Using PBEsol in GPAW, we look for the biaxial strain in the (001) plane that brings the minimum direct gap of Sr2TiSnO6 (Fm-3m) to 3.238 eV, within 0.008 eV. We can run calculations at -1, 0, +1 and +2 % and at no other settings.

The first run, at +1 %, gives 3.114 eV.

This is below the target. With only one point, the direction is not yet clear, so we try 0 % next, which gives 3.214 eV.

That was a move in the right direction, though not far enough, so we go on to -1 %, which gives 3.235 eV.

That is within the tolerance, and the search is complete.